### Screening nickel-doped crystals that contain oxygen for a chosen value of the maximum gap near the Fermi level

Calculations with r2SCAN+rVV10 in the unnamed code are used, one candidate at a time, to find which of 10 nickel-doped crystals that contain oxygen has a maximum gap near the Fermi level of 2.28 eV to within 0.05 eV. The table below lists the distance to the site's neighbours of each candidate, taken from earlier calculations.

| candidate | crystal structure | defect | mean distance to neighbours (Å) |
|---|---|---|---|
| GeO2 | P3_121 | Ni-doped, cell of 27 atoms | 1.79 |
| BaCu2O2 | I4_1/amd | Ni-doped, cell of 30 atoms | 1.81 |
| Ga4CdO7 | C2/c | Ni-doped, cell of 24 atoms | 1.85 |
| Li2O | Pnma | Ni-doped, cell of 48 atoms | 2.15 |
| ZnAl2O4 | spinel | Ni-doped, cell of 56 atoms | 1.96 |
| LiNbO3 | R-3 | Ni-doped, cell of 40 atoms | 2.11 |
| LiTaO3 | R3c | Ni-doped, cell of 40 atoms | 1.90 |
| GaInO3 | P6_3/mmc | Ni-doped, cell of 40 atoms | 1.91 |
| Ba2CuO2F | R-3m | Ni-doped, cell of 42 atoms | 1.75 |
| ZnH2O2 | – | Ni-doped, sheet, cell of 45 atoms | 2.06 |

Earlier results for nickel-doped crystals that contain oxygen show that those with a larger distance to the site's neighbours mostly have a larger maximum gap near the Fermi level. This guides the choice among the candidates.

For Ni-doped GeO2, the first candidate, the maximum gap near the Fermi level comes out as 1.42 eV. Too low a result points to a larger distance to the site's neighbours, and Ni-doped ZnH2O2, at 2.06 Å, is calculated next, yielding 2.25 eV. With this result inside the tolerance, the search among crystals ends after two runs.